Which of 12 crystals of space group Imm2 has a minimum direct gap of 3.14 eV, within 0.10 eV? The minimum direct gap is calculated with GLLB-SC in GPAW, one candidate at a time. The geometries come from an earlier relaxation with r2SCAN.

Already available for all candidates is the mean atomic mass:

| candidate | mean atomic mass (u) |
|---|---|
| MgZn2Se3 | 65 |
| SrGe6N8 | 42 |
| B3As2N | 33 |
| MgZn4O5 | 37 |
| AlIn2As3 | 80 |
| Zn4CdSe4S | 72 |
| AlIn2P3 | 58 |
| AlIn2Sb3 | 104 |
| ZnCdHgTe3 | 127 |
| Zn3SeS2 | 57 |
| Zn2BeSeS2 | 47 |
| AlIn2N3 | 50 |

Among crystals of space group Imm2, a higher mean atomic mass has mostly gone with a smaller minimum direct gap in earlier results, and the choice follows this.

Calculated first, Zn2BeSeS2 has a minimum direct gap of 4.16 eV.

Too high. Next comes MgZn2Se3, with a higher mean atomic mass of 65 u, giving 3.07 eV.

This is the crystal that was sought, and the search ends.